# Which thickness of a film with (10-10) faces gives AlN (wurtzite) the wanted electron affinity

I search for the thickness of a film with (10-10) faces at which the electron affinity of AlN (wurtzite) comes to 2.38 eV, accepting a deviation of 0.01 eV. Each run is a PBE0@PBE calculation in GPAW. The geometries come from a prior relaxation with PBE. Runs are only possible at 5.4, 8.1, 10.8 and 13.5 Å.

The first run, at 8.1 Å, gives 2.46 eV.

Too high. I need a second run to see which way to move, and at 13.5 Å I obtain 2.31 eV.

Since the results at 8.1 Å and 13.5 Å bracket the target, I run next at 10.8 Å, between the two, and get 2.37 eV.

This satisfies the tolerance, so no further run is needed.